Identifying a crystal with a specified maximum zone-centre phonon frequency without LO shift among crystals of space group P-6m2 that contain oxygen

The task is to identify, among 9 crystals of space group P-6m2 that contain oxygen, one with a maximum zone-centre phonon frequency without LO shift of 1166.9 cm⁻¹ within 9.0 cm⁻¹. Calculations with PBEsol in the unnamed code are carried out for one candidate at a time. The mean nearest-neighbour distance of each candidate is known from earlier calculations and is listed below.

```
candidate,mean nearest-neighbour distance (Å)
Al2GaInO6,1.974
ScGaIn2O6,2.032
Sc2AlBiO6,2.033
Y2GaInO6,2.058
Ga2AgAuO4,2.017
Sc2AlInO6,1.997
La2ScAlO6,2.041
LaScO3,2.207
SnSiO4,1.686
```

Among crystals of space group P-6m2 that contain oxygen, earlier results indicate that a larger mean nearest-neighbour distance mostly goes with a lower maximum zone-centre phonon frequency without LO shift. The selection of candidates is guided accordingly.

The search started from Sc2AlInO6, for which the calculated maximum zone-centre phonon frequency without LO shift is 773.2 cm⁻¹. Because the result is too low, a candidate with a smaller mean nearest-neighbour distance followed, namely SnSiO4 with 1.686 Å. The calculated value is 1171.5 cm⁻¹. SnSiO4 meets the target with 1171.5 cm⁻¹, after two runs.